The task: find the biaxial strain in the (001) plane at which Cs2NaInCl6 (Fm-3m) has a mean nearest-neighbour distance of 2.7931 Å, within 0.0010 Å. We use optB88-vdW in CP2K for each run. Only a fixed set of settings can be run: -1.6, -0.8, 0, +0.8 and +1.6 %.

First run: at 0 %, we get 2.8065 Å.

The last value was too high. Since stretching a crystal usually moves its atoms apart, the right move is toward -1.6 %. The result there is 2.7806 Å.

The linear estimate from the last two runs is about -0.83 %. The nearest setting is -0.8 %. There we get 2.7937 Å.

That is within the tolerance, so the search stops here.